For CuSn (P6/mmm), the biaxial strain in the (0001) plane giving a density of 8.060 g/cm³ within 0.007 g/cm³ is located with PBEsol calculations in VASP 6.6.1. Only -1.2, 0, +1.2 and +2.4 % are supported as settings for new runs.

A first run is made at −1.2 %, giving 8.101 g/cm³. It is known that stretching a crystal usually lowers its density. With the current value too high, +1.2 % was therefore chosen next, and 7.997 g/cm³ was obtained. A straight line through the last two runs reaches the target at about −0.3 %. The nearest available setting is 0 %, which gives 8.058 g/cm³. This is within the tolerance, and the search ends.